Which of 15 crystals of space group R3m has a maximum zone-centre phonon frequency without LO shift of 619.8 cm⁻¹, within 20.0 cm⁻¹? To find out, the maximum zone-centre phonon frequency without LO shift is calculated for one candidate at a time with MACE-MPA-0 in MACE 0.3.16.

The table below lists, for each candidate, the bulk modulus obtained in earlier calculations.

```
candidate	bulk modulus (GPa)
Ti3Nb2C2N3	294.5
DyTlTeSe	32.5
Sc2Hf3PC4	182.1
SrCaRh3O8	107.0
Al6GaP7	93.4
Hf4NiPt3Ge4	163.3
Ta2Co7Mo4	219.8
CdSnTeS	32.6
BaTiNi2Sb2	66.2
In5P3N2	77.4
Al4AsP3	93.6
Si4Ge7Sn3	63.5
Si5Ge2C3	102.9
CdZnS2	57.1
SrCaTeS	40.5
```

Earlier results for crystals of space group R3m show that those with a higher bulk modulus mostly have a higher maximum zone-centre phonon frequency without LO shift as well. This trend guides the choice of which candidate to try next.

1. The first candidate is Si4Ge7Sn3, and its maximum zone-centre phonon frequency without LO shift comes out as 311.9 cm⁻¹.
2. That result is too low, so a crystal with a higher bulk modulus comes next: Sc2Hf3PC4, whose bulk modulus is 182.1 GPa. It gives 624.1 cm⁻¹.

This crystal is therefore the one the search was looking for.